At which pressure does the maximum zone-centre phonon frequency without LO shift of Ga2PN (P-4m2) reach 511.52 cm⁻¹, within 2.00 cm⁻¹? Calculations with PBE in VASP are used to answer this question. Within this study, a crystal can be computed at 0, 2, 4 and 8 GPa only.

An initial run is made at 0 GPa, and it gives 474.83 cm⁻¹.

Since the first run already used an extreme setting and its result came out too low, there was no choice about the direction of the next step. That step was 2 GPa, with a result of 484.90 cm⁻¹.

A linear estimate from the two most recent results points to roughly 7.3 GPa. The closest setting that can be used is 8 GPa, and it yields 511.90 cm⁻¹.

With this result inside the tolerance, the search is complete after three runs.